Our goal was a Debye temperature of 263 K, within 3 K, for CdSiAs2 (I-42d). The question was which share of As replaced by Sb gave this, and we found out by calculation with r2SCAN in VASP 6.6.1. We could only run calculations at 0, 25, 50, 75 and 100 %, so we limited the search to these settings.

We began with a run at 25 %, which gave 281 K. We were above the target and did not yet know the direction, so we tested 50 %. The result was 262 K. The value lay within the tolerance, and the search was complete after two runs.